Searching films with (11-20) faces for a specified ionisation energy

Which of 14 films with (11-20) faces has an ionisation energy of 6.1 eV, within 0.1 eV, is determined by calculating the ionisation energy of one candidate at a time with r2SCAN+D3(BJ) in VASP 6.6.1. The calculations used structures previously relaxed with r2SCAN.

Values of band gap for the candidates, as obtained in earlier calculations, are collected below.

| candidate | crystal structure | film | band gap (eV) |
|---|---|---|---|
| ZnHgSeS(11-20) | R3m | 8.1 Å | 1.5 |
| InBSb2(11-20) | P3m1 | 4.0 Å | 0.9 |
| GaInSbP(11-20) | P3m1 | 6.3 Å | 0.5 |
| In2SbAs(11-20) | R3m | 6.7 Å | 0.6 |
| Li2HCl(11-20) | R-3m | 8.3 Å | 4.1 |
| AlInSbP(11-20) | R3m | 4.3 Å | 2.0 |
| MgHgSe2(11-20) | R3m | 4.3 Å | 2.3 |
| Zn2TeSe(11-20) | P3m1 | 6.3 Å | 2.6 |
| InAs(11-20) | wurtzite | 10.7 Å | 1.1 |
| Al2SbP(11-20) | P3m1 | 18.4 Å | 1.0 |
| Hg2TeS(11-20) | R3m | 8.8 Å | 1.0 |
| Ga2InSbAs2(11-20) | P3m1 | 4.3 Å | 1.7 |
| Ca2PI(11-20) | R-3m | 17.2 Å | 1.7 |
| MgGeN2(11-20) | R3m | 8.0 Å | 1.0 |

Earlier results for films with (11-20) faces show that those with a larger band gap mostly have a higher ionisation energy. This guides the choice of candidates.

For the first candidate, Hg2TeS(11-20), the ionisation energy comes out as 5.4 eV.

Since the value falls short of the target, the search moves to a larger band gap and takes MgHgSe2(11-20) (2.3 eV). Its result is 6.1 eV.

The value is within the tolerance of the target, so this is the crystal that was looked for, and two runs were needed.